**Adjusting the share of Se replaced by S to obtain a given mean nearest-neighbour distance in CdSe (zinc blende)**

The aim here is to find the share of Se replaced by S that gives CdSe (zinc blende) a mean nearest-neighbour distance of 2.578 Å within 0.010 Å. All calculations were done with PET-OMAD-S+D3(BJ) in UPET 0.3.1. Only 0, 33.3, 66.7, 83.3 and 100 % can be used as settings.

A first run at 33.3 % results in 2.535 Å.

The result falls short of the target, but from one run I cannot tell whether to increase or decrease the setting. A second run at 66.7 % gives 2.515 Å.

The change went the wrong way. Turning to the other side, at 0 %, gives 2.606 Å.

Between the neighbouring settings 0 % and 33.3 % the result crosses the target of 2.578 Å, but neither run falls within the tolerance. Of the two, 0 % is closer, at 2.606 Å. Interpolating linearly, I estimate that the target would be reached at about 13 %.

The following table gives the complete sequence of runs described above.

```
share replaced (%)	mean nearest-neighbour distance (Å)
33.3	2.535
66.7	2.515
0	2.606
```